The biaxial strain in the (0001) plane is sought at which the minimum direct gap of LaAgSO (P3m1) comes to 0.258 eV, to within 0.010 eV. Runs use r2SCAN with VASP 6.6.1. All crystal structures are those relaxed with PBE before the present runs. The entries for this crystal cover -1.6, -0.8, 0, +0.8 and +1.6 % and no other settings.

First run: 0 %, giving 0.319 eV.
Above target, direction unknown: a run at +0.8 % gives 0.382 eV.
A linear estimate through the last two points gives about -0.77 %, so the next run is at -0.8 %. It yields 0.252 eV.
The result meets the target of 0.258 eV within the tolerance. The search is complete.